Using WC in GPAW, the minimum direct gap is calculated for one candidate after another, in order to find which of 10 crystals of space group P6_3mc reaches 0.35 eV within 0.07 eV.

Earlier calculations provide the mean nearest-neighbour distance for every candidate, as shown below.

| candidate | mean nearest-neighbour distance (Å) |
|---|---|
| SnC | 2.176 |
| KSnSb | 3.101 |
| MgHgS2 | 2.479 |
| LiBeSb | 2.545 |
| ZnS | 2.319 |
| SiC | 1.887 |
| KSnAs | 2.900 |
| CdZnS2 | 2.371 |
| CdHgS2 | 2.532 |
| LiZnSb | 2.713 |

The choice is guided by earlier results for crystals of space group P6_3mc: where the mean nearest-neighbour distance is larger, the minimum direct gap mostly takes a smaller value. The search begins with MgHgS2. Its minimum direct gap is calculated to be 0.74 eV. Since the value is too high, a candidate with a larger mean nearest-neighbour distance is chosen, namely LiBeSb (2.545 Å). The calculation gives 1.26 eV. The value for LiBeSb departs from the target, contrary to expectation from the mean nearest-neighbour distance. Other factors evidently play a part. The search proceeds. As the value exceeds the target, the next candidate should have a larger mean nearest-neighbour distance. This is KSnAs, at 2.900 Å, which gives 0.46 eV. To lower the result, the search moves to a larger mean nearest-neighbour distance: KSnSb, with 3.101 Å, gives 0.37 eV. As this agrees with the target value of 0.35 eV within the tolerance, this crystal is the one sought.